Locating the biaxial strain in the (0001) plane that yields a desired band gap for TiAsCl (P3m1)

At which biaxial strain in the (0001) plane does the band gap of TiAsCl (P3m1) reach 0.74 eV, within 0.02 eV? We answer this with TASK calculations in GPAW. All structures had been relaxed with PBE+D3(BJ) prior to these calculations. Calculations are available only at -1, -0.5, 0, +0.5 and +1 %.

We start at +1 % and obtain 1.03 eV.

The opening run at the edge of the range produced a value that is too high. With one side excluded, the search continues at +0.5 %, which yields 0.96 eV.

A straight line through the last two runs reaches the target at about -1.07 %. The nearest available setting, -1 %, gives 0.73 eV.

This value falls inside the tolerance, which concludes the search.